Searching crystals of space group R3m for a given volume per atom

Among 9 crystals of space group R3m, one with a volume per atom of 23.1 Å³ is sought, within 0.5 Å³. The volume per atom comes from PBE+D3(BJ) runs in VASP 6.6.1, one candidate after the other.

Known mean atomic mass of the candidates:

| candidate | mean atomic mass (u) |
|---|---|
| Ga2TeSe2 | 85.00 |
| GeSnAs2 | 85.30 |
| Zn2BiBr | 104.91 |
| GaInTeSe | 97.78 |
| MoS2 | 53.36 |
| YAuH2F2 | 54.31 |
| CdHgS2 | 94.28 |
| In2IN | 92.64 |
| Zr5AsPTe4 | 97.49 |

Earlier results for crystals of space group R3m show that those with a higher mean atomic mass mostly have a larger volume per atom. This guides the choice of candidate.

For MoS2, the first candidate, the volume per atom comes out as 17.2 Å³. That is too low, so the next candidate has a higher mean atomic mass: Ga2TeSe2, at 85.00 u. It gives 23.0 Å³. A match. Search finished after two runs.